Calculations with MACE-MPA-0 in MACE 0.3.16 are used to find which of 11 crystals that contain tin reaches a volume per atom of 20.21 Å³, within 0.30 Å³. We go through the candidates one by one. The table below gives the mean atomic mass of each candidate, which is known in advance.

```
candidate   structure  mean atomic mass (u)
CaSn2PbO6      P4/mmm                  58.1
CuPtSn2          Pnnm                 124.0
Sr3Sn2O7         Cmcm                  51.0
PtSn4          P4/nbm                 134.0
Ag2AuSn       Heusler                 132.9
Hf3SnO8    I2_12_12_1                  65.2
Ge4SnC5         I-4m2                  46.9
SnC           WC type                  65.4
MgCu2Sn      P6_3/mmc                  67.5
Nb6InSn          Pm-3                  98.9
TiVCo4Sn2      P4/mmm                  71.5
```

For crystals that contain tin, earlier results suggest a pattern. Where the mean atomic mass is higher, the volume per atom is mostly larger as well. We let this guide the search.

We start the search with Hf3SnO8 and obtain 14.22 Å³. The value is below the target. We therefore choose CuPtSn2, which has a higher mean atomic mass of 124.0 u, and obtain 20.07 Å³. This is within the tolerance of the target, so this crystal is the one we were looking for.